Task: set the share of Fe replaced by Co so that the density of Fe2Si (P-3m1) is 7.520 g/cm³, within 0.020 g/cm³. Method: CHGNet 0.3.0. Program: the chgnet package. The choice of setting is limited to 0, 50, 75 and 100 %.

At 75 %, the first run gives 7.335 g/cm³. This is too low. The direction is not yet known, so a second run is made at 50 %. It gives 7.282 g/cm³.

This moved away from the target. Going the other way, to 100 %, gives 7.526 g/cm³. The result is close enough to the target. No further run is needed.